Task: among 9 crystals of space group P3m1, find one with a minimum direct gap of 0.708 eV, within 0.060 eV. The minimum direct gap is calculated one candidate at a time with rev-vdW-DF2 in Quantum ESPRESSO 7.5. For each candidate, earlier calculations have already given the formation energy:

| candidate | formation energy (eV/atom) |
|---|---|
| Mo4Te2Se3S3 | -0.6507 |
| Ca3SnI8 | -1.6951 |
| MgGe2SnS5 | -0.5736 |
| Ba3SnI8 | -1.7488 |
| Mo2TeSe2S | -0.6178 |
| Sr3SnI8 | -1.7416 |
| PtSnS4 | -0.4888 |
| WMo3Se7S | -0.6908 |
| AlB3P2N2 | -0.1216 |

For crystals of space group P3m1, a higher formation energy has mostly come with a smaller minimum direct gap in earlier results, and the choice uses this.

1. To begin, MgGe2SnS5 was calculated. It gives 0.563 eV.
2. Too low. A crystal with a lower formation energy comes next: Mo4Te2Se3S3, at -0.6507 eV/atom. It gives 0.783 eV.
3. To bring the value down, the next candidate has a higher formation energy: Mo2TeSe2S (-0.6178 eV/atom). It returns 0.727 eV.

The search ends here, after three runs. This crystal is the one sought.